Density of crystals that contain hydrogen: search for a target value

The task is to find which of 11 crystals that contain hydrogen has a density of 5.272 g/cm³, within 0.070 g/cm³. The density is calculated for one candidate at a time with r2SCAN+D4 in the unnamed plane-wave code.

For all candidates the mean atomic mass is available in advance:

```
candidate         mean atomic mass (u)
HC4BrN (P-1)                     20.42
LaH2 (fluorite)                  46.98
H8SeC13 (P2/c)                   11.05
NaH3SeO5 (Cc)                    18.50
TeH3C4 (P2_1/c)                  22.33
CuHClF (R3m)                     29.75
H3SeC4 (P2_1/c)                  16.25
LiH2N (I-4)                       5.74
LiH (rock salt)                   3.97
H5C9SClO (P-1)                   11.57
H9C14NO (P2_1/c)                  8.29
```

Earlier results show that densities of crystals that contain hydrogen mostly rise with their mean atomic masses. The choice of candidates follows this.

For TeH3C4, the first candidate, the calculated density is 2.734 g/cm³.

Below target. Next is LaH2, with a higher mean atomic mass (46.98 u). Result: 5.229 g/cm³.

The target is reached with LaH2 (5.229 g/cm³), after two runs.